**Finding the strain along [110] under uniaxial stress that gives TiO2 (P4_2/mnm) the wanted mean nearest-neighbour distance**

Question: which strain along [110] under uniaxial stress brings the mean nearest-neighbour distance of TiO2 (P4_2/mnm) to 1.9274 Å, within 0.0009 Å? We use Buckingham calculations in LAMMPS 22 Jul 2025 to find out. You can run the calculation at 0, +1.5, +3 and +4.5 %, but at no other setting.

At +4.5 %, the first run gives 1.9446 Å. With +3 % we get 1.9435 Å. We chose this setting because the last value was too high and stretching a crystal usually moves its atoms apart. The step helped, but not enough. The next run is further on, at 0 %. It gives 1.9271 Å. This is within the tolerance, so the search ends.